Which of 8 crystals that contain silicon has a minimum direct gap of 1.006 eV, within 0.200 eV? The minimum direct gap is calculated with HSE06 in VASP 6.6.1 for one candidate at a time. Structural relaxation preceded these calculations and was performed with PBEsol.

The mean atomic mass of each candidate is already known and is listed below.

| candidate | structure | mean atomic mass (u) |
|---|---|---|
| Si4GeC5 | I-4 | 24.5 |
| Si5SnN8 | I-4 | 26.5 |
| Si2Sn | Pm | 58.3 |
| Mg2SiO4 | P-3m1 | 20.1 |
| SiO2 | P4_32_12 | 20.0 |
| ScInSiGeO7 | P1 | 33.9 |
| TiSiO4 | P6_3mc | 23.3 |
| SrGaSiH | P3m1 | 46.6 |

For crystals that contain silicon, earlier results indicate that the mean atomic mass and the minimum direct gap mostly move in opposite directions: a higher mean atomic mass tends to accompany a smaller value of minimum direct gap. The choice of candidates follows this.

1. The search starts with SiO2, whose minimum direct gap comes out as 7.362 eV.
2. The result lies above the target. The search therefore moves to Si2Sn, whose mean atomic mass is higher at 58.3 u, and obtains 0.777 eV.
3. Too low a value calls for a lower mean atomic mass, so SrGaSiH (46.6 u) follows. It gives 1.724 eV.

After three runs, the search is closed without a result. The rule used to guide it, combined with the values found, requires a mean atomic mass between 46.6 u and 58.3 u, and none of the candidates not yet tried lies in that range. Of the crystals computed, Si2Sn came closest, with 0.777 eV.